Calculations with UPET, using PET-OMat-S, are performed candidate by candidate in order to find which of 10 crystals that contain aluminium has an elastic constant C11 of 126.75 GPa, within 7.00 GPa. The table below lists the formation energy of each candidate, taken from calculations carried out previously.

```
candidate    structure  formation energy (eV/atom)
AlPbAsSe        P4/mmm                       −0.16
Mn2Al2GaSi        P4mm                       −0.25
AlGa5Sb3As3         R3                       −0.21
Al3CuRu2        P4/mmm                       −0.57
Al2In3Sb4As        R3m                       −0.12
Al4As2PN           R3m                       −0.47
Al4Co3Ni            R3                       −0.47
MnAlNiSn         F-43m                        0.12
ScAlP2            P3m1                       −0.74
AlSbP2             R3m                       −0.09
```

Among crystals that contain aluminium, a higher formation energy has generally gone together with a lower elastic constant C11 in earlier results. The search makes use of this.

First in line is Al2In3Sb4As, with a calculated elastic constant C11 of 73.62 GPa. The value lies below the target, and Mn2Al2GaSi, whose formation energy of −0.25 eV/atom is lower, is tried next. The result is 183.25 GPa. The two most recent results, taken as lying on a straight line, indicate a formation energy of approximately −0.18 eV/atom. AlPbAsSe, with −0.16 eV/atom, is closest to this and yields 90.30 GPa. On a linear estimate from the last two results, the target corresponds to a formation energy of roughly −0.20 eV/atom. The closest remaining candidate is AlGa5Sb3As3, at −0.21 eV/atom, which yields 91.05 GPa. Taken together, the results so far and the rule that guided the search require the sought crystal to have a formation energy between −0.25 eV/atom and −0.21 eV/atom, yet none of the candidates still untried falls within that interval. The closest result, 91.05 GPa, was that of AlGa5Sb3As3.